**Density of MgZnO2 (P4/mmm) as a function of biaxial strain in the (110) plane**

This search looks for the biaxial strain in the (110) plane at which the density of MgZnO2 (P4/mmm) comes to 5.208 g/cm³, to within 0.007 g/cm³. WC calculations, run in Quantum ESPRESSO. Only 0, +0.8, +1.6 and +2.4 % are open for calculation.

Starting at 0 %: 5.257 g/cm³.

As stretching a crystal usually lowers its density, a value that is too high calls for a step toward +0.8 %. That run gives 5.211 g/cm³.

That meets the target of 5.208 g/cm³ within tolerance. Search closed after two runs.